We searched for the strain along [1-100] under uniaxial stress at which TaCuN2 (R-3m) had a band gap of 0.46 eV, allowing a deviation of 0.01 eV. All runs used PBE in VASP 6.6.1. We could only run calculations at -3, -2, -1 and 0 %, so we limited the search to these settings.

At -2 %, the first calculation gave 0.40 eV. That was too low. To learn which way the value changed, we ran a second calculation at 0 %, which gave 0.50 eV. From the last two points, a straight line gave about -0.8 % for the target. The nearest available setting was -1 %. It gave 0.46 eV. This met the target of 0.46 eV within the tolerance, so we stopped.